The question is which biaxial strain in the (0001) plane gives TaAs (WC type) an in-plane stress of −8.270 GPa, allowing 0.800 GPa. It is settled by rSCAN calculations in GPAW. The data cover the settings -3, -1.5, +1.5 and +3 % and no others.

The search begins at +1.5 %, with a result of 3.799 GPa.
The value so far is too high. Since more stretching needs more tensile stress, the next setting is −1.5 %, on the side this points to. It gives −4.098 GPa.
The last two runs, joined by a straight line, point to roughly −3.1 %. −3 % is the closest setting available and yields −8.542 GPa.
At −3 %, with −8.542 GPa, the target of −8.270 GPa is met. The search took three runs.